# Finding a crystal with the right ionisation energy among films that contain fluorine

We have 10 films that contain fluorine, and we want the one whose ionisation energy comes to 6.7 eV, give or take 0.1 eV. Each candidate gets its own PBEsol+D3(BJ) calculation in SIESTA.

Each candidate's mean nearest-neighbour distance is already known from earlier calculations, and the table collects them:

```
candidate,crystal structure,film,mean nearest-neighbour distance (Å)
RbF(001),–,"11 Å, Rb at the surface",2.734
SrF2(111),fluorite,10.0 Å,2.469
LaAgF4(11-20),R-3m,4.1 Å,2.212
LuOF(0001),R-3m,12.4 Å,2.245
ZnHgF4(100),Cmmm,14.0 Å,2.072
RbKF2(001),–,"11 Å, K at the surface",2.661
KSbF6(001),Fm-3m,13.6 Å,2.006
LaOF(0001),R-3m,13.4 Å,2.432
RbAgF2(001),–,"11 Å, Ag at the surface",2.477
RbLaF4(11-20),R-3m,4.2 Å,2.354
```

For films that contain fluorine, earlier results suggest that a larger mean nearest-neighbour distance mostly goes with a lower ionisation energy. That tells us which candidate to try.

Starting with LaOF(0001), the ionisation energy is 5.6 eV.

As the result falls short of the target, LaAgF4(11-20), with a smaller mean nearest-neighbour distance of 2.212 Å, is calculated next and gives 6.7 eV.

That matches the target of 6.7 eV, and we can stop after two runs.